Picking a candidate from crystals of two elements with a given linear thermal expansion coefficient at 300 K

To find which of 10 crystals of two elements has a linear thermal expansion coefficient at 300 K of 24 ×10⁻⁶/K within 1 ×10⁻⁶/K, I calculated the linear thermal expansion coefficient at 300 K for one candidate at a time with PBEsol in VASP.

Previous calculations have already provided the bulk modulus of all candidates, as shown here:

```
candidate         bulk modulus (GPa)
VPd (P4/mmm)                   222.1
SiGe (P-3m1)                    81.1
RbCl (CsCl type)                20.3
VNi3 (I4/mmm)                  241.3
Ge3Sn (P-4m2)                   58.8
LaCu (Pnma)                     54.6
Si7Ge (P3m1)                    90.7
In2Se3 (R-3c)                   64.3
BaSr3 (Fm-3m)                   11.8
BaO (P6_3/mmc)                  62.8
```

A rule of thumb from earlier work on crystals of two elements: where the bulk modulus is higher, the linear thermal expansion coefficient at 300 K is mostly smaller. This guides the choice here.

1. For VPd, the first one tried, the linear thermal expansion coefficient at 300 K is 9 ×10⁻⁶/K.
2. The result is below the target, so I moved to a crystal with a lower bulk modulus, namely Si7Ge (90.7 GPa). That gives 2 ×10⁻⁶/K.
3. So Si7Ge didn't follow the trend. Its result is further off, and the bulk modulus is evidently not all that counts. To bring the value up, the next candidate needs a lower bulk modulus. That is BaSr3, with 11.8 GPa, which gives 24 ×10⁻⁶/K.

So this crystal is the one, found after three runs.